**Which strain along [001] under uniaxial stress gives the wanted mean nearest-neighbour distance for SiGe2SnO8 (Immm)**

I want the strain along [001] under uniaxial stress at which the mean nearest-neighbour distance of SiGe2SnO8 (Immm) reaches 1.8687 Å, within 0.0004 Å. I calculate it with rigid-ion Morse in LAMMPS. I have no settings other than 0, +1.5, +3 and +4.5 % to work with.

First run, at 0 %: 1.8703 Å.

Since the first run sat at an extreme setting and gave too high a value, only one direction is left to search. The next run used +1.5 %. It gave 1.8687 Å.

That meets the target of 1.8687 Å, and I end the search.